Aim: among 14 crystals of space group Cm, find one with a minimum direct gap of 0.7 eV (tolerance 0.1 eV). Each candidate is calculated in turn with r2SCAN, using GPAW 26.7.0.

Table of formation energies for the candidates, taken from earlier calculations:

| candidate | formation energy (eV/atom) |
|---|---|
| Al5InN6 | −1.3054 |
| Cd5PbSe4S2 | −0.7018 |
| Al3InSb3As | −0.3165 |
| Al3InSe6 | −0.8634 |
| LuScTa2O8 | −3.4410 |
| Cd7Te5SeS | −0.6113 |
| MgZnCd2Te4 | −0.6769 |
| MgZnCd2S4 | −1.0588 |
| Mg2GePbO4 | −1.7802 |
| Al5SbAs5P | −0.4251 |
| ZnCdHgS3 | −0.6831 |
| BaMgI2F2 | −2.8180 |
| MgZnCd2Se4 | −0.9413 |
| BeCd4Te3Se2 | −0.6082 |

Within crystals of space group Cm, earlier results suggest that a higher formation energy mostly means a smaller minimum direct gap. Candidates picked with that in mind.

Began with Cd5PbSe4S2 and got 1.7 eV. Since the last result is too high, tried Al3InSb3As (a higher formation energy, −0.3165 eV/atom) and got 0.7 eV. This is the crystal sought (target 0.7 eV). Search stopped after two runs.